Problem: find one of 14 crystals that contain tungsten with an entropy at 298 K of 21.2 J/(K·mol of atoms), allowing 0.6 J/(K·mol of atoms). Calculations use PET-OMAD-S in UPET 0.3.1, one candidate at a time.

The table lists the mean nearest-neighbour distance of every candidate, taken from earlier calculations.

\begin{tabular}{lr}
\hline
candidate & mean nearest-neighbour distance (Å) \\
\hline
WGe3O8 (Immm) & 1.93 \\
HfW2 (cubic Laves) & 2.82 \\
V2RuW (Heusler) & 2.61 \\
TaRuW2 (F-43m) & 2.73 \\
TaNbRuW (F-43m) & 2.74 \\
WSiGe (I4mm) & 2.62 \\
VW3 (Fm-3m) & 2.69 \\
TaW2Mo (Pmmm) & 2.74 \\
VW (CsCl type) & 2.64 \\
FeW2B2 (Immm) & 2.10 \\
WB (I4\_1/amd) & 2.10 \\
CaWO4 (I4\_1/a) & 1.90 \\
NbW3 (P4/mmm) & 2.76 \\
WSi2 (I4/mmm) & 2.59 \\
\hline
\end{tabular}

Earlier results for crystals that contain tungsten show that those with a larger mean nearest-neighbour distance mostly have a higher entropy at 298 K. This guides the choice of the next candidate.

A first calculation, for TaRuW2, yields an entropy at 298 K of 35.3 J/(K·mol of atoms). This result is too high. A crystal with a smaller mean nearest-neighbour distance is tried next. That is WGe3O8, with a mean nearest-neighbour distance of 1.93 Å. It gives 16.8 J/(K·mol of atoms). This is too low, so a crystal with a larger mean nearest-neighbour distance is tried next: FeW2B2, whose mean nearest-neighbour distance is 2.10 Å. It gives 20.7 J/(K·mol of atoms). The condition is satisfied, and the search is complete after three runs.